We seek, among 14 crystals of four elements, a crystal whose maximum zone-centre phonon frequency without LO shift is 497 cm⁻¹ to within 20 cm⁻¹. Each candidate is calculated in turn using SevenNet-0+D3(BJ) in SevenNet. Values of volume per atom for the candidates, known from earlier calculations, are given in the table.

\begin{tabular}{lrr}
\hline
candidate & structure & volume per atom (Å³) \\
\hline
Al2SbAsO8 & P222 & 14.9 \\
ZrCuMoO6 & P4\_2nm & 11.8 \\
BiSb3Te3S3 & Cm & 27.9 \\
Ti2SiSnO8 & Imm2 & 10.3 \\
Cs4TaBiF12 & P-3m1 & 22.5 \\
Zn2Cd3Sn3O8 & C2 & 15.2 \\
ScAlGa2O6 & C2/m & 10.2 \\
CaZr2PbO6 & P4/mmm & 14.4 \\
W2Mo2TeSe7 & P3m1 & 20.7 \\
Sc2AlGaO6 & R3 & 10.3 \\
Sr2ZnTeO6 & C2/m & 12.7 \\
ZnIn2Se2S2 & Cmm2 & 25.3 \\
Zr2SiSnO8 & Cmm2 & 11.5 \\
GaIn4Sb3As2 & Cm & 30.9 \\
\hline
\end{tabular}

Among crystals of four elements, a larger volume per atom mostly goes with a lower maximum zone-centre phonon frequency without LO shift, according to earlier results. The search uses this rule.

The first candidate is Ti2SiSnO8. Its maximum zone-centre phonon frequency without LO shift comes out as 805 cm⁻¹. The value exceeds the target, so the choice moves to a larger volume per atom. W2Mo2TeSe7 (20.7 Å³) gives 341 cm⁻¹. A straight line through the last two results puts the target at a volume per atom of about 17.2 Å³. Of the remaining candidates, Zn2Cd3Sn3O8 comes nearest (15.2 Å³). It gives 500 cm⁻¹. The search therefore ends with this crystal.